The lattice parameter a of Te (P3_221) is to be brought to 7.27 Å, within 0.03 Å, by adjusting the share of Te replaced by Se. Each setting is calculated with PBE+D3 using CP2K. Calculations are available only at the following settings: 0, 33.3, 66.7, 83.3 and 100 %.

The first setting tried is 0 %, and the value there is 7.73 Å.

The first run was made at a setting at one end of the range, and its value was too high, so only settings on one side remain. The next run therefore uses 66.7 %, which gives 7.42 Å.

The last two runs, joined by a straight line, point to about 99 %. The nearest setting that can be used is 100 %, giving 7.21 Å.

A linear estimate based on the last two runs gives about 90 %. Taking the nearest available setting, 83.3 %, the result is 7.35 Å.

No setting meets the tolerance. The neighbouring settings 83.3 % and 100 % give results on either side of the target of 7.27 Å, but neither is close enough. The nearer is 100 %, at 7.21 Å, and linear interpolation between the two places the target at about 93 %.